# Screening crystals of space group Imm2 that contain nitrogen for a target formation energy

The task is to pick out, among 11 crystals of space group Imm2 that contain nitrogen, one with a formation energy of -0.535 eV/atom, within 0.030 eV/atom. Each candidate is calculated in turn with rev-vdW-DF2 in VASP. Each candidate's mean nearest-neighbour distance has been calculated before, and those values are collected below.

```
candidate  mean nearest-neighbour distance (Å)
GaB7N8                                  1.4832
B4P3N                                   1.6428
B4PN3                                   1.5084
InB7N8                                  1.5042
GaB3N4                                  1.5077
InB3N4                                  1.5278
AlB3PN3                                 1.5515
Al3B5N8                                 1.5234
B2SbN                                   1.6372
AlB7N8                                  1.4790
ScB7N8                                  1.4992
```

In earlier calculations on crystals of space group Imm2 that contain nitrogen, a larger mean nearest-neighbour distance has mostly been accompanied by a higher formation energy, which gives the search a sensible direction.

The calculation begins with B2SbN and returns 0.587 eV/atom. Since the value is above the target, the search moves to a crystal with a smaller mean nearest-neighbour distance, namely InB7N8 (1.5042 Å), which gives -0.554 eV/atom. This result is close enough to the target of -0.535 eV/atom, which makes this crystal the one sought.